I want to find the strain along [001] under uniaxial stress at which LiFeP (P4/nmm) has a transverse strain of 0.61 %, within 0.05 %. For this, I run PBEsol calculations in the unnamed code. The set of settings I can compute is fixed to -3, -1.5, +1.5 and +3 %, and no other setting can be checked.

At +3 %, the first calculation yields -0.43 %. The result so far is too low. Since a crystal that is stretched in one direction usually shrinks across it, I move to +1.5 %, which gives -0.24 %. The last step went the right way, but not far enough. I go on to -1.5 % and obtain 0.27 %. From a straight line through the last two results, I expect the target near -3.5 %. At -3 %, the nearest setting I can use, the result is 0.61 %. This is close enough to 0.61 %, so no further run is needed.

The table below lists all runs described above, in the order in which I made them.

```
strain (%),transverse strain (%)
3,-0.43
1.5,-0.24
-1.5,0.27
-3,0.61
```